# Finding a target band gap among crystals that contain magnesium

Using optB88-vdW in CP2K, we calculate the band gap of 15 crystals that contain magnesium one at a time until one reaches 2.361 eV, within 0.200 eV. We already know the mean nearest-neighbour distance of each candidate from previous calculations. The values are as follows.

```
candidate             mean nearest-neighbour distance (Å)
BaMg2As2 (P-3m1)                                     2.87
Mg5ZnO6 (P-6m2)                                      2.04
MgPd (CsCl type)                                     2.77
YMg (CsCl type)                                      3.30
MgCN2 (R-3m)                                         1.48
MgZnSe2 (R3m)                                        2.52
MgCdS2 (P4/mmm)                                      2.71
Mg2TeS (P4/mmm)                                      2.83
MgZn3Se4 (Pm-3m)                                     2.72
LiMgP (half-Heusler)                                 2.61
MgAg2 (C2/c)                                         2.89
MgRh (CsCl type)                                     2.71
MgF2 (rutile)                                        2.01
MgO2 (Pa-3)                                          1.72
MgSnO3 (R3m)                                         2.06
```

The choice follows a trend seen in earlier results for crystals that contain magnesium. Those with a larger mean nearest-neighbour distance mostly have a smaller band gap.

We start with MgRh, whose band gap comes out at 0.000 eV.

Since the value lies below the target, we move to a smaller mean nearest-neighbour distance and take MgSnO3, at 2.06 Å. It yields 0.000 eV.

The value is too low. Next comes MgCN2, whose mean nearest-neighbour distance of 1.48 Å is smaller, and it gives 3.737 eV.

A straight line through the last two results puts the target at a mean nearest-neighbour distance of about 1.69 Å. Of the candidates left, MgO2 comes nearest (1.72 Å), and it gives 3.760 eV.

Contrary to the rule of thumb, MgO2 takes us further from the target. Clearly, the mean nearest-neighbour distance is not all that counts. We need a lower value, so we choose Mg5ZnO6, with a larger mean nearest-neighbour distance of 2.04 Å. Its result is 2.473 eV.

So this is the crystal we want. The search takes five runs in total.